This section records a search for the share of Se replaced by N that brings the density of ScSe (rock salt) to 4.911 g/cm³, with a tolerance of 0.040 g/cm³. All runs use PET-OMAD-S in UPET 0.3.1. Calculations are available only at the following settings: 0, 25, 50, 75 and 100 %.

The first setting tried is 75 %, and the value there is 4.671 g/cm³. That falls short of the target, but one point alone does not indicate which way to go. A second run at 50 % gives 4.915 g/cm³. The result agrees with the target of 4.911 g/cm³ within the tolerance, so the search stops here. By interpolation, the value would be exactly 4.911 g/cm³ at about 50.4 %.